For Zn2GaInO5 (P6_3/mmc) I wanted the biaxial strain in the (0001) plane at which the volume per atom reaches 12.45 Å³, within 0.03 Å³. I searched for it with SevenNet-l3i5 calculations in SevenNet. The settings are limited to 0, +1.5, +3 and +4.5 %, so any run has to use one of them.

The first run, at +4.5 %, gave 12.84 Å³. The current value is too high. Stretching a crystal usually gives it more volume, so I chose +1.5 % as the next setting. It gave 12.45 Å³. Since this lies within the tolerance, no further runs were needed. The search took two runs in total.